The task was to find the thickness of a film with (11-20) faces at which the electron affinity of LiAlO2 (R-3m) reached 2.210 eV, within 0.009 eV. This was answered with calculations using PBEsol in the unnamed code. Calculations were possible only at 5.6, 8.4, 11.2 and 14 Å, so the search was restricted to these settings.

At 5.6 Å, the first calculation gave 2.443 eV.

The opening run sat at one end of the range of settings, and its result was too high. That left settings on one side only, and the run at 8.4 Å that followed gave 2.296 eV.

The change was in the right direction but too small, so we went on to 14 Å and obtained 2.206 eV.

This met the requirement, and no further runs were made.

All runs made so far are collected in the following table in the order they were carried out.

```
thickness (Å)	electron affinity (eV)
5.6	2.443
8.4	2.296
14	2.206
```